The aim is to find the share of Ca replaced by Sr at which Ca (fcc) has a mean nearest-neighbour distance of 4.0980 Å to within 0.0200 Å. Each run is a PET-OMAD-S calculation in UPET. Only 0, 25, 50, 75 and 100 % can be used as settings for the runs.

The first run, at 100 %, gives 4.1889 Å.

Since the first run, at the extreme setting, came out too high, the search can only move in one direction. 75 % comes next and gives 4.1028 Å.

This meets the target within the tolerance, which ends the search.